Among 8 crystals that contain aluminium, we look for one whose effective hole mass equals 0.07 mₑ within 0.01 mₑ. GPAW 26.7.0 calculates the effective hole mass at the PBEsol+SOC level for one candidate at a time. The structures are relaxed with PBEsol first and then used as they are.

Earlier calculations supply the band gap for every candidate. The table collects these values.

```
candidate,band gap (eV)
AlGa5As2P4 (Cm),1.30
Al3As2P (Imm2),1.24
GaAlP2 (R3m),1.43
Al3GaAs2P2 (Pm),1.15
GaAlN2 (R3m),2.75
Sc2AlInN4 (I-4m2),1.33
AlBAs2 (P-4m2),0.45
Al2InSb3 (P3m1),0.39
```

Earlier results for crystals that contain aluminium show that a larger band gap mostly goes with a larger effective hole mass. This guides the choice of the next candidate. The search begins with Al3As2P. Its effective hole mass comes out at 0.27 mₑ. The result exceeds the target. We move to a smaller band gap and take AlBAs2 (0.45 eV), which yields 0.21 mₑ. Too high. The next choice is Al2InSb3, with a smaller band gap of 0.39 eV, and it returns 0.07 mₑ. That result matches the target within the tolerance, and this crystal is the one the search looks for.